### Finding the thickness of a film with (10-10) faces that gives CdSe (wurtzite) a chosen band gap

This section searches for the thickness of a film with (10-10) faces that brings the band gap of CdSe (wurtzite) to 1.20 eV, to within 0.03 eV, using rVV10 calculations in VASP. The calculations start from structures that had been relaxed beforehand with LDA. Only the settings 3.7, 7.4, 11.1 and 14.8 Å are available for runs.

Starting at 14.8 Å, the calculation gives 0.92 eV. The search began at the edge of the available settings, where the result came out too low. This leaves one direction open, and the run with 11.1 Å gives 1.03 eV. Moving on in the same direction, the next run at 3.7 Å gives 1.59 eV. Between 3.7 Å and 11.1 Å the value passes the target, so 7.4 Å is tried next and gives 1.21 eV. The result lies within the tolerance, and the search stops here.